# A target maximum zone-centre phonon frequency without LO shift among crystals that contain bismuth

The search covers 14 crystals that contain bismuth and seeks a maximum zone-centre phonon frequency without LO shift of 488.78 cm⁻¹, within 30.00 cm⁻¹. Each step is one MACE-MPA-0 calculation in MACE 0.3.16.

The mean nearest-neighbour distance of each candidate is known from earlier calculations and listed below.

| candidate | mean nearest-neighbour distance (Å) |
|---|---|
| In3Pd8Bi (P-6m2) | 2.7268 |
| LiHf2BiO6 (I-42m) | 2.1635 |
| InTlBi2 (P4/mmm) | 3.3151 |
| Mn2BiSbO6 (R3) | 2.0489 |
| CsBiO2 (C2/c) | 2.3391 |
| CaLiBi (half-Heusler) | 3.1132 |
| La2InBiO6 (P-6m2) | 2.2669 |
| AgAuPdBi (R-3m) | 2.9394 |
| Ba4BiPO (I4mm) | 2.8904 |
| Pb2BiPO6 (P4/mmm) | 2.0910 |
| YAl2BiO6 (R32) | 2.0061 |
| La4BiSbS4 (P4/mmm) | 2.9899 |
| AgAuBi8 (C222) | 3.0206 |
| BaLiBi (P-6m2) | 3.1524 |

Since earlier results for crystals that contain bismuth mostly pair a larger mean nearest-neighbour distance with a lower maximum zone-centre phonon frequency without LO shift, the search is guided by the mean nearest-neighbour distance.

First candidate: AgAuPdBi, with 108.84 cm⁻¹. Since the value is too low, the next candidate has a smaller mean nearest-neighbour distance: CsBiO2, with 2.3391 Å. Result: 515.30 cm⁻¹. That is the crystal we were looking for, found after two runs.